The question is at which biaxial strain in the (111) plane the volume per atom of SrS (rock salt) reaches 27.0 Å³, within 0.1 Å³. We answer it with PBEsol calculations in Quantum ESPRESSO. In this protocol, the allowed settings are fixed to 0, +1.5, +3 and +4.5 %. Intermediate settings cannot be run.

Run 1 is made at 0 %. Result: 26.6 Å³.

Known from physics: stretching a crystal usually gives it more volume. With the current value too low, the search moves to +3 % and obtains 27.5 Å³.

A straight line through the last two runs reaches the target at about +1.3 %. The nearest available setting is +1.5 %, which gives 27.0 Å³.

That is close enough to the target, and no further run is needed.